# Screening crystals of space group Pmn2_1 by mean nearest-neighbour distance

Among 8 crystals of space group Pmn2_1, the aim was a mean nearest-neighbour distance of 2.4127 Å to within 0.0300 Å. Each candidate was calculated in turn with PBEsol in GPAW.

For guidance, the mean atomic mass was already available for every candidate, as listed.

\begin{tabular}{lr}
\hline
candidate & mean atomic mass (u) \\
\hline
MgZnSe2 & 62 \\
CdTe4S & 109 \\
Ge3C & 57 \\
GaCd2AgS4 & 66 \\
Sn3C & 92 \\
CdAg2GeS4 & 66 \\
TaWTe4 & 146 \\
Si3C & 24 \\
\hline
\end{tabular}

For crystals of space group Pmn2_1, a higher mean atomic mass had mostly come with a larger mean nearest-neighbour distance in earlier results, so the search followed that trend. First, Ge3C was calculated and gave 2.0225 Å. This was too low, so the next candidate had a higher mean atomic mass: Sn3C, at 92 u. It gave 2.1923 Å. Following a straight line through the last two points to a mean atomic mass of about 137 u, we chose TaWTe4 (146 u). The result was 2.7495 Å. The linear estimate pointed to a mean atomic mass of about 113 u. Among the remaining candidates, CdTe4S was nearest with 109 u, and it gave 2.6829 Å. The search ended without a match. Going by the results so far and the rule that guided the search, the wanted crystal should have had a mean atomic mass between 92 u and 109 u, but none of the untried candidates fell in that range. The closest result was that of Sn3C, at 2.1923 Å.